Calculations with GPAW at the r2SCAN+D3(BJ) level were carried out candidate by candidate to find which of 8 crystals of the CdI2 type has an effective electron mass of 0.675 mₑ within 0.010 mₑ.

Table entries below give the minimum direct gap of each candidate as known from earlier calculations.

| candidate | minimum direct gap (eV) |
|---|---|
| HfSe2 | 1.8 |
| PtO2 | 2.3 |
| ZrS2 | 1.8 |
| MgI2 | 4.6 |
| MgCl2 | 6.4 |
| HfS2 | 2.2 |
| SnS2 | 2.3 |
| PbI2 | 2.6 |

The choice among the candidates is guided by earlier results for crystals of the CdI2 type, in which a larger minimum direct gap mostly came with a smaller effective electron mass. The search starts with MgI2, which yields an effective electron mass of 0.484 mₑ. Since the result falls short of the target, we moved to a smaller minimum direct gap and calculated PbI2 (2.6 eV), obtaining 0.350 mₑ. For PbI2, the result moved away from the target rather than toward it, indicating that more than the minimum direct gap is at play. Being too low, this led us to a candidate with a smaller minimum direct gap, namely ZrS2 (1.8 eV), for which the calculation gives 0.669 mₑ. As this value agrees with 0.675 mₑ within the tolerance, this is the crystal sought, and the search ends here.